Among 13 selenium-doped crystals, I want the one whose substitution energy comes to 3.91 eV within 0.30 eV. The substitution energy is calculated with HSE06 in the unnamed plane-wave code, candidate by candidate.

Earlier calculations give the following change in volume per atom for the candidates:

| candidate | crystal structure | defect | change in volume (%) |
|---|---|---|---|
| AuSnSb | P2_13 | Se-doped, cell of 24 atoms | -0.6 |
| CN | Pnnm | Se-doped, cell of 64 atoms | 3.4 |
| CuCSN | R3m | Se-doped, cell of 32 atoms | 1.7 |
| InCuO2 | R-3m | Se-doped, cell of 28 atoms | 5.0 |
| Li7TaO6 | R3 | Se-doped, cell of 56 atoms | 4.4 |
| ZnO | rock salt | Se-doped, cell of 54 atoms | 3.4 |
| TiAl2O5 | Cmcm | Se-doped, cell of 48 atoms | 5.4 |
| Y2Si2O7 | P2_1/m | Se-doped, cell of 44 atoms | 3.0 |
| MgCd2Hg2Te5 | I-4m2 | Se-doped, cell of 30 atoms | -1.2 |
| In7Sb2As5 | C2/m | Se-doped, cell of 28 atoms | -1.0 |
| Sr2TiO4 | I4/mmm | Se-doped, cell of 35 atoms | 6.6 |
| CaMoO4 | I4_1/a | Se-doped, cell of 24 atoms | 10.8 |
| ZnS | R3m | Se-doped, cell of 30 atoms | 2.3 |

Among selenium-doped crystals, a larger change in volume per atom has mostly gone with a higher substitution energy in earlier results, so I let the change in volume per atom guide my choice.

1. Run 1 is Se-doped MgCd2Hg2Te5, giving -0.01 eV.
2. Since the value is too low, I pick Se-doped Y2Si2O7, whose change in volume per atom is larger at 3.0 %. Result: 4.82 eV.
3. The linear estimate from the last two results is a change in volume per atom of roughly 2.2 %. The closest remaining candidate is Se-doped ZnS, at 2.3 %. Result: 4.05 eV.

This is the crystal I was looking for, and the search ends after three runs.